# Finding the biaxial strain in the (110) plane that gives WSi2 (I4/mmm) a chosen mean nearest-neighbour distance

Task: find the biaxial strain in the (110) plane at which WSi2 (I4/mmm) has a mean nearest-neighbour distance of 2.578 Å, give or take 0.001 Å. Each run uses r2SCAN in the unnamed plane-wave code. We can only run the calculations at -0.5, 0, +0.5 and +1 %.

At 0 %, the starting point, the value is 2.589 Å.

So far the value is too high. Since stretching a crystal usually moves its atoms apart, the search moves to -0.5 %. The result is 2.578 Å.

That is close enough to 2.578 Å. The search stops after two runs.